# Crystals with the rock-salt structure that contain selenium: search for a crystal with the required bulk modulus

This record covers a search among 8 crystals with the rock-salt structure that contain selenium for a bulk modulus of 121 GPa within 1 GPa. The bulk modulus of each candidate was calculated individually, using r2SCAN in VASP 6.6.1. Previously calculated formation energies of the candidates are listed below.

```
candidate,formation energy (eV/atom)
MgSe,-1.4607
HgSe,-0.1021
EuSe,-2.3548
BaSe,-2.3896
PdSe,-0.2574
SnSe,-0.4118
CdSe,-0.6453
InSe,-0.5440
```

Previous results for crystals with the rock-salt structure that contain selenium had shown that a higher formation energy was mostly accompanied by a higher bulk modulus, and the next pick was based on this.

Run one was done for MgSe and gave 67 GPa. With the result too low, the search moved to a higher formation energy: PdSe (−0.2574 eV/atom), which gave 121 GPa. The result met the target of 121 GPa within the tolerance, so this was the crystal being sought.